**Finding a target effective hole mass among crystals that contain gallium**

Sought is a crystal among 13 crystals that contain gallium whose effective hole mass is 0.68 mₑ (within 0.04 mₑ). Candidates are calculated one after the other with LDA, using CP2K.

From earlier calculations, the following values of minimum direct gap are available for the candidates:

| candidate | structure | minimum direct gap (eV) |
|---|---|---|
| Ga3BP4 | R3m | 0.8 |
| Al5GaAs3P3 | P3m1 | 1.5 |
| Ga4N3F3 | C2 | 1.4 |
| AlGa2InSb4 | Pm | 0.3 |
| GaInSe2 | P-6m2 | 0.4 |
| Ga4As3P | Cm | 0.7 |
| ScGaN2 | R-3m | 2.8 |
| Ga4AsP3 | I-42m | 1.4 |
| Ga2NCl | Pmn2_1 | 1.8 |
| Al5Ga3As8 | P3m1 | 0.9 |
| Al3Ga4N7 | R3m | 2.6 |
| AlGa2In2P5 | R3m | 0.8 |
| AlGa3O6 | R3 | 3.6 |

Earlier results for crystals that contain gallium show that those with a larger minimum direct gap mostly have a larger effective hole mass. This was used to guide the choice of candidates.

The search is started with Al5GaAs3P3. Its effective hole mass is found to be 0.29 mₑ. Since the value is too low, a larger minimum direct gap is looked for. ScGaN2 (2.8 eV) is chosen and gives 0.67 mₑ. This crystal is therefore the one that was sought, and the search ends after two runs.